## The mean nearest-neighbour distance of Si2GeSn (P3m1) as a function of biaxial strain in the (11-20) plane

We look for the biaxial strain in the (11-20) plane at which the mean nearest-neighbour distance of Si2GeSn (P3m1) reaches 2.4780 Å, within 0.0010 Å, using PBEsol in GPAW. Only the settings 0, +0.8, +1.6 and +2.4 % are available for runs.

We start at +0.8 % and obtain 2.4707 Å.

It is known that stretching a crystal usually moves its atoms apart. As the current value is too low, the search moves to +2.4 % and obtains 2.4862 Å.

A straight line through the last two runs reaches the target at about +1.55 %. The nearest available setting is +1.6 %, which gives 2.4785 Å.

The target of 2.4780 Å is thus met within the tolerance after three runs.